We now ask at which pressure the lattice parameter c of TiPbTeO2 (I4mm) reaches 12.897 Å, to within 0.060 Å, and we answer this with calculations using PBE in CP2K. In answering this, we are restricted to the settings at which a run can be made, namely 0, 5, 10 and 20 GPa.

Starting at 0 GPa, we obtain 13.330 Å. We know that pressure usually shortens the lattice parameters. With the current value too high, this points us toward 10 GPa, and the run there gives 12.610 Å.

A linear estimate from the last two runs places the target near 6.0 GPa. The nearest setting we can use is 5 GPa, and there the calculation gives 12.919 Å. This meets the target of 12.897 Å within the tolerance, which brings the search to an end.